Task: set the pressure so that the mean nearest-neighbour distance of Cd5Te3Se2 (I-4m2) is 2.757 Å, within 0.004 Å. Method: PBE. Program: VASP 6.6.1. Runs are possible only at 0, 1, 2, 3 and 4 GPa.

Start at 0 GPa. The run gives 2.781 Å.

The value is too high. We know that pressure usually brings the atoms closer together. So we move to 1 GPa. The result is 2.759 Å.

This is within the tolerance. The search ends.